Question: at which strain along [0001] under uniaxial stress does the band gap of MgZnO2 (R-3m) reach 2.550 eV, within 0.005 eV? Answered with PBEsol calculations in VASP 6.6.1. The available settings are -2.25, -1.5, -0.75 and 0 %, and no runs can be made at other values.

Run 1 at −1.5 % yields 2.621 eV. Above target. To find the direction, a second run at −2.25 %: 2.654 eV. Drawing a straight line through the last two results gives about +0.11 %. 0 % is the nearest setting and yields 2.547 eV. 0 % gives 2.547 eV, within tolerance. Search done after three runs.